### Screening crystals of space group I-42m for a target formation energy

We search 10 crystals of space group I-42m for a formation energy of −2.843 eV/atom, allowing 0.100 eV/atom. The candidates are calculated one after another with PBEsol, using VASP. The volume per atom of the candidates, from earlier calculations, is as follows.

| candidate | volume per atom (Å³) |
|---|---|
| Zr2HfSnO8 | 11.17 |
| CaLi2SiO4 | 10.20 |
| Al4As3P | 22.28 |
| K2HgSnTe4 | 33.13 |
| Ga4Bi2SbP | 27.57 |
| Cu3PTe4 | 25.03 |
| ZrHf3S8 | 19.85 |
| LiMg2AlSe4 | 24.60 |
| Na2FeSnS4 | 24.38 |
| HfSn3S8 | 21.14 |

Among crystals of space group I-42m, a larger volume per atom mostly goes with a higher formation energy, according to earlier results. We use this to choose the next candidate.

For the first candidate, K2HgSnTe4, the calculation gives −0.548 eV/atom. The value exceeds the target, which points to a crystal with a smaller volume per atom. ZrHf3S8 has 19.85 Å³, and its calculation gives −1.381 eV/atom. The result is above the target. We therefore turn to a crystal with a smaller volume per atom, namely CaLi2SiO4 (10.20 Å³), and obtain −2.779 eV/atom. No further crystals need to be checked, since this one is within the tolerance of the target.